## Finding the pressure that gives CoBiSO2 (Pmm2) its wanted volume per atom

For CoBiSO2 (Pmm2), we search for the pressure that brings the volume per atom to 14.3 Å³, within 0.1 Å³. Each run uses optB88-vdW in SIESTA 5.4.2. The available runs use 0, 1.5, 3 and 4.5 GPa, and nothing lies in between.

A first run at 0 GPa returns 15.2 Å³. The current result is too high. Since pressure lowers the volume per atom, the next run moves to 3 GPa, which gives 14.3 Å³. This lies within the tolerance, so the search stops after two runs.